Sought: the pressure that gives CaAg2S2 (P-3m1) a volume per atom of 16.997 Å³ ± 0.200 Å³. Method: PET-MAD-S 1.6. Program: UPET. Calculations are available only at 0, 5, 10 and 20 GPa.

Starting at 10 GPa, the value obtained is 18.442 Å³.
It is known that pressure lowers the volume per atom. As the value so far is too high, the search continued with 20 GPa. The result was 17.006 Å³.
The deviation from the target 16.997 Å³ is within the tolerance, so the search stops here.